The band gap of crystals of three elements and selection of a candidate with the target value

A crystal with a band gap of 1.08 eV, within 0.20 eV, was searched for among 10 crystals of three elements. To this end, the band gap was computed with VASP 6.6.1, using r2SCAN+D4, for one candidate at a time. The structures used here were obtained from a preceding relaxation with PBEsol. The table below summarizes the mean atomic mass of the candidates, which was known prior to the search.

\begin{tabular}{lrr}
\hline
candidate & structure & mean atomic mass (u) \\
\hline
In3Cu3Ag4 & Amm2 & 96.66 \\
Mg6AgAu & I4/mmm & 56.33 \\
LiTeH & Pmc2\_1 & 45.18 \\
CsAuO2 & P6\_3/mmc & 90.47 \\
LaAlO3 & cubic perovskite & 42.78 \\
AlGaO3 & R3c & 28.94 \\
LiBiO3 & R-3c & 52.78 \\
GaAlN2 & R3m & 31.18 \\
GaInSb2 & P3m1 & 107.02 \\
AlGaBi2 & P3m1 & 128.67 \\
\hline
\end{tabular}

The choice of the next candidate was based on earlier results for crystals of three elements, according to which a higher mean atomic mass is mostly accompanied by a smaller band gap.

A value of 0.00 eV was obtained for the first candidate, In3Cu3Ag4. The value being below the target, the next candidate was Mg6AgAu, which has a lower mean atomic mass (56.33 u). It gave 0.00 eV. The result lay below the target. Accordingly, a candidate with a lower mean atomic mass was selected, namely GaAlN2 (31.18 u), which gave 3.19 eV. According to a linear estimate, the target corresponded to a mean atomic mass of about 47.82 u. The next candidate was LiTeH (45.18 u), which gave 2.24 eV. A straight line through the last two results put the target at a mean atomic mass of about 62.27 u. Of the candidates left, LiBiO3 came nearest, at 52.78 u, and gave 0.96 eV. Agreement within the tolerance was thereby obtained, and the search among the crystals was ended after five runs.